Selection of crystals of two elements by maximum zone-centre phonon frequency without LO shift

Which of 15 crystals of two elements has a maximum zone-centre phonon frequency without LO shift of 445.71 cm⁻¹, to within 30.00 cm⁻¹? To answer this, the maximum zone-centre phonon frequency without LO shift is calculated for individual candidates in turn, using PBE in VASP. For each candidate, the volume per atom is already known from previous calculations and is listed below.

```
candidate           volume per atom (Å³)
Al2Co (I4/mmm)                    12.889
WO3 (P4/ncc)                      14.208
Ag3Mo (Fm-3m)                     17.261
NbW (CsCl type)                   16.983
Ta2O5 (Pmmn)                      14.169
RuW (P4/mmm)                      15.001
Na2F (CdI2 type)                  20.181
BeO (zinc blende)                  7.015
MoP2 (P6_3/mmc)                   16.563
BaO (P6_3/mmc)                    25.178
AuSn3 (Cu3Au type)                25.047
MgSe (rock salt)                  20.841
La3In (Cu3Au type)                32.728
VSi (Cmmm)                        13.002
MgF2 (rutile)                     11.278
```

The selection relies on a trend seen in earlier results for crystals of two elements: those with a larger volume per atom mostly have a lower maximum zone-centre phonon frequency without LO shift.

Starting with BaO, the calculation yields a maximum zone-centre phonon frequency without LO shift of 240.78 cm⁻¹. To raise the result, the next crystal has a smaller volume per atom: MgSe, at 20.841 Å³. Its calculation gives 174.09 cm⁻¹. The result for MgSe moved away from the target, contrary to the rule of thumb. This indicates that the volume per atom is not the sole factor. The search continues. With the result too low, a candidate with a smaller volume per atom is selected, namely RuW at 15.001 Å³. It yields 205.46 cm⁻¹. The result lies below the target, so MgF2 is taken next because of its smaller volume per atom of 11.278 Å³. It gives 493.55 cm⁻¹. A linear estimate from the last two results places the target near a volume per atom of 11.896 Å³. The closest remaining candidate is Al2Co, at 12.889 Å³. Its result is 452.51 cm⁻¹. The crystal sought has thus been found after five runs.